Which of the crystals that contain aluminium reaches the wanted formation energy?

We calculate the formation energy of 12 crystals that contain aluminium one by one with SevenNet-l3i5 in SevenNet until one reaches −2.867 eV/atom within 0.100 eV/atom.

The table shows the volume per atom of every candidate, taken from earlier calculations.

| candidate | structure | volume per atom (Å³) |
|---|---|---|
| Al2GaSbAs2 | I-4m2 | 26.054 |
| SrNbAl2O6 | I-42m | 10.291 |
| LaLuAl2O6 | Fm-3m | 10.531 |
| Al5Sb2As2P | Imm2 | 25.610 |
| Al2BiSe4 | P4/nnc | 28.681 |
| TaAl2 | fluorite | 20.570 |
| Sr2TaAlO6 | P4/mcc | 12.279 |
| GaAlN2 | P4/mmm | 9.122 |
| BaZrAl2O6 | R32 | 11.144 |
| AlRuBi2O6 | R-3 | 11.879 |
| TiAlCo2 | P4/mmm | 12.462 |
| La2AlCu3O6 | C2/m | 15.179 |

The search relies on earlier results for crystals that contain aluminium, in which a larger volume per atom mostly comes with a higher formation energy.

We start with La2AlCu3O6, which gives −2.145 eV/atom. Too high. We therefore turn to BaZrAl2O6, whose volume per atom is smaller at 11.144 Å³, and obtain −2.830 eV/atom. This crystal meets the criterion, and the search closes.